Question: at which biaxial strain in the (110) plane does the minimum direct gap of Zn2SeS (P-4m2) come to 1.264 eV, within 0.010 eV? I answer it with PBEsol calculations in Elk. The geometries come from an earlier PBE relaxation. Only 0, +0.8, +1.6 and +2.4 % can be computed, so I stay with those.

Starting point 0 %. Result: 1.368 eV. Since the first run sat at an extreme setting and gave too high a value, only one direction is left to search. The next run used +1.6 %. It gave 1.240 eV.

The target lies between the results at 0 % and +1.6 %, so I try +0.8 %. It gives 1.303 eV. The results for +0.8 % and +1.6 % lie on either side of 1.264 eV, and these two settings are neighbours. Both are outside the tolerance, so the search stops here. +1.6 % comes closest, with 1.240 eV. A linear estimate gives +1.30 % for the target.

Below are all runs, in the order in which I ran them.

| strain (%) | minimum direct gap (eV) |
|---|---|
| 0 | 1.368 |
| 1.6 | 1.240 |
| 0.8 | 1.303 |